I go through 12 crystals of space group Amm2 one by one, calculating the density with PET-OMat-S in UPET, until one is within 0.4 g/cm³ of 4.1 g/cm³.

Known mean atomic mass of each candidate:

```
candidate    mean atomic mass (u)
Co3Pt2Re3                     141
Ga4As3P                        67
TiTaAl4                        56
ZnCdGe4O10                     39
LiMg14Ti                       25
TiMoH                          48
TaW2CN2                        98
MgCuO2                         30
Co4Ru2WMo                      90
Zr2HfAl3Ni3                    69
CoCu4IrWMo                     98
MgTiGeO5                       28
```

I go by a trend from earlier results for crystals of space group Amm2: the ones with a higher mean atomic mass mostly also have a higher density.

I start with LiMg14Ti: 1.9 g/cm³.

Too low. I switch to a higher mean atomic mass, choosing ZnCdGe4O10 at 39 u: 5.5 g/cm³.

The linear estimate from the last two results is a mean atomic mass of roughly 34 u. The closest remaining candidate is MgCuO2, at 30 u. Result: 4.5 g/cm³.

That is the one. I stop here.